Target: a strain normal to the plane of 2.335 % (within 0.200 %) for ZrHf3Si4 (Pm). The biaxial strain in the (001) plane is varied and each setting is calculated with PET-OMat-S in UPET 0.3.1. The answer is limited to the computed settings, which are -2.4, -1.2, +1.2 and +2.4 %.

First run: −1.2 %, giving 1.084 %.

The value so far is too low. Since a crystal that is stretched in a plane usually gets thinner across it, the next run uses −2.4 %, which gives 2.247 %.

With 2.247 % at −2.4 %, the result is within tolerance, and the search ends after two runs.